Results of the minimum direct gap search over crystals that contain gallium

The question was which of 16 crystals that contain gallium has a minimum direct gap of 1.057 eV, within 0.100 eV. I calculated the minimum direct gap one candidate at a time with rSCAN in VASP.

Here are the known values of the mean atomic mass for all the candidates.

```
candidate	mean atomic mass (u)
GaInP2 (P3m1)	61.6
GaAs (wurtzite)	72.3
Al3GaP4 (P-43m)	34.3
GaIn2N3 (P3m1)	56.9
GaAlN2 (Pmc2_1)	31.2
Ga2InAs3 (P3m1)	79.8
Ga3In2Sb3N8 (Pm)	57.3
Al3Ga3In2N8 (Pm)	39.5
GaAlSb2 (P-4m2)	85.1
Al3GaAs2P2 (R3m)	45.3
AlGa2P3 (I-4m2)	43.2
Ga3AsN4 (P3m1)	42.5
Sc2GaInO6 (P-6m2)	37.0
GaIn2P3 (P3m1)	65.4
GaSb (zinc blende)	95.7
Ga5AsP4 (I-4m2)	54.7
```

Earlier results for crystals that contain gallium show that those with a higher mean atomic mass mostly have a smaller minimum direct gap, so I used that to guide the choice. The first candidate was GaAlSb2, and its minimum direct gap came out as 0.841 eV. Since the result was too low, I moved to a crystal with a lower mean atomic mass, Ga2InAs3 (79.8 u), and got 0.237 eV. With Ga2InAs3, the value went the wrong way despite the rule of thumb. The mean atomic mass evidently isn't the whole story. To bring the value up, I chose GaIn2P3, with a lower mean atomic mass of 65.4 u, and it gave 0.939 eV. A straight line through the last two results puts the target at a mean atomic mass of about 63.0 u. Of the candidates left, GaInP2 comes nearest (61.6 u), and it gave 1.013 eV. That puts it within the tolerance, so I stopped the search with this crystal.